Among 10 films that contain manganese, we look for one with a net spin moment per atom of 1.159 μB within 0.060 μB. r2SCAN+rVV10 calculations in VASP handle one candidate after the other. We take the crystal structures from relaxations carried out with PBEsol.

From earlier calculations, the density of states near the Fermi level of every candidate is known:

| candidate | crystal structure | film | DOS within 0.2 eV of the Fermi level (states/eV per atom) |
|---|---|---|---|
| MnFeCoNi(110) | Pmm2 | 4.0 Å | 0.70 |
| MnSi(001) | P2_13 | 8.9 Å | 0.56 |
| MnFeNi(110) | I4mm | 6.9 Å | 0.74 |
| CaMnSi(100) | P4/nmm | 9.7 Å | 0.62 |
| MnCdCoSi(110) | P4mm | 5.8 Å | 0.62 |
| MnRh(110) | CsCl type | 12.7 Å | 0.83 |
| LaMnSi2(001) | Cmcm | 6.0 Å | 0.35 |
| MnFe2Co2(001) | Immm | 6.1 Å | 0.97 |
| MnAlFe2(110) | Heusler | 7.9 Å | 0.80 |
| MnCo2Sb(110) | Heusler | 8.4 Å | 0.49 |

Among films that contain manganese, a higher density of states near the Fermi level mostly goes with a larger net spin moment per atom, according to earlier results. The search uses this to pick candidates. First, we calculate MnFeNi(110) and obtain 2.383 μB. The result exceeds the target. We pick MnCo2Sb(110), with a lower density of states near the Fermi level of 0.49 states/eV per atom, and obtain 1.472 μB. From a straight line through the last two points, the target lies at a density of states near the Fermi level near 0.40 states/eV per atom. The nearest remaining crystal, LaMnSi2(001) at 0.35 states/eV per atom, returns 0.663 μB. The search ends without a match. The results so far and the rule that guides the search indicate that the wanted crystal should have a density of states near the Fermi level between 0.35 states/eV per atom and 0.49 states/eV per atom, but no untried candidate falls in that range. The closest result is that of MnCo2Sb(110), at 1.472 μB.